The goal is a minimum direct gap of 2.99 eV, within 0.03 eV, for Al2AsP (P3m1). The setting to adjust is the biaxial strain in the (0001) plane, and each run uses GLLB-SC in GPAW. The crystal structures were relaxed beforehand with PBE, a different method from the one used for these values. The settings that can be run are 0, +1, +2 and +3 %, and nothing in between.

We start at +1 % and obtain 3.14 eV.

Next, to find out which way to move from a value that is too high, we run at +3 %: 2.69 eV.

The last two runs, joined by a straight line, point to about +1.7 %. At +2 %, the nearest setting available, the result is 3.00 eV.

With this, the result is within the tolerance and we stop after three runs.

The table below lists every run described above, in the order in which they were made.

| strain (%) | minimum direct gap (eV) |
|---|---|
| 1 | 3.14 |
| 3 | 2.69 |
| 2 | 3.00 |